**The density of crystals of three elements and a search for a set value**

We search 14 crystals of three elements for a density of 8.12 g/cm³, allowing 0.30 g/cm³. One candidate at a time is calculated with PET-OMAD-S in UPET. Each candidate comes with its mean atomic mass, which is already known:

```
candidate  structure  mean atomic mass (u)
AlGa2N3        I-4m2                 34.74
TiNbMo4         P2/m                 87.43
PdPtSe4       Pca2_1                102.90
BaSiN2          Cmce                 48.36
Li2AgGe         R-3m                 48.59
Na7LiSe4       P-43m                 40.31
Zr2MoN3        P-3m1                 53.40
HfTa7N8         Cmmm                 97.32
ZrTiS4         P-4m2                 44.56
Al2GaSb3        Imm2                 81.49
W3Si4Ge2        Fmm2                 89.90
ZrTi3Si4          Pm                 43.40
MoSiO5          Amm2                 29.15
MgSiN2           R3m                 20.10
```

Earlier results hold a useful trend for crystals of three elements. Their densities mostly rise with their mean atomic masses, so a higher mean atomic mass points to a higher density, and this guides the choice.

1. The first candidate is TiNbMo4, with a density of 9.29 g/cm³.
2. The result is too high. With a lower mean atomic mass of 53.40 u, Zr2MoN3 is next and gives 8.00 g/cm³.

The match is within the tolerance, so the search over crystals is complete.